Target: a minimum optical phonon frequency of 147 cm⁻¹ for Al2GaInO6 (R3), within 1 cm⁻¹. Variable: biaxial strain in the (0001) plane. Method: PBE in the unnamed code. Runs are available only at 0, +1, +2 and +3 %.

The first run, at 0 %, gives 154 cm⁻¹.

Run one sat at the edge of the available settings and came out too high. With one side left to search, +1 % is next. Result: 150 cm⁻¹.

A straight line through the last two runs reaches the target at about +1.8 %. The nearest available setting, +2 %, gives 147 cm⁻¹.

This is within tolerance. The search ends.